Problem: find the pressure at which the volume per atom of Sc2AlP3 (P-6m2) reaches 16.8 Å³ within 0.1 Å³. The volume per atom is calculated with r2SCAN in VASP. Only the settings 0, 2.5, 5, 7.5 and 10 GPa can be computed.

A first calculation at 5 GPa returns 17.5 Å³. Present result: too high. Relevant relation: pressure lowers the volume per atom. Next setting: 7.5 GPa. Result at 7.5 GPa: 17.2 Å³. From the last two runs a linear estimate gives about 10.8 GPa, so the next run is at 10 GPa, the nearest setting to it. It returns 16.8 Å³. The tolerance is met, and no further runs are needed. The search took three runs.